Among 13 crystals of space group P-6m2, the search looks for one whose mean nearest-neighbour distance comes to 2.27 Å, give or take 0.04 Å, calculating candidates one by one with vdW-DF-cx in SIESTA 5.4.2. Each candidate comes with a known mean atomic mass, collected in the table below.

```
candidate  mean atomic mass (u)
CsCdHCO3                     44
Mg7Al                        25
WMoN2Cl2                     63
AlBSbN                       43
Ga2PN                        46
NbWMo2S8                     60
Co2PI                        69
ZrMoSe4                      84
WMoP2Br2                     84
InCu2Sb                      91
RbCdHCO3                     37
TaCr5N6                      44
KCdHCO3                      30
```

The choice is guided by a trend seen in earlier results for crystals of space group P-6m2: those with a higher mean atomic mass mostly have a larger mean nearest-neighbour distance as well.

The calculation begins with WMoP2Br2 and returns 2.55 Å. Since the value is above the target, the search moves to a crystal with a lower mean atomic mass, namely WMoN2Cl2 (63 u), which gives 2.29 Å. That falls inside the tolerance, so this is the crystal the search set out to find.